### Target volume per atom for ScGe2SbTe5 (P3m1): search over biaxial strain in the (0001) plane

Calculations with rev-vdW-DF2 in VASP are used to determine the biaxial strain in the (0001) plane at which the volume per atom of ScGe2SbTe5 (P3m1) equals 28.7 Å³, within 0.1 Å³. Calculations are available only at the following settings: -2.4, -1.2, 0, +1.2 and +2.4 %.

The first run, at 0 %, gives 29.2 Å³.

It is known that stretching a crystal usually gives it more volume. As the value was too high, the search moved to -1.2 %, and the result was 28.7 Å³. This is within the tolerance, and the search was stopped after two runs.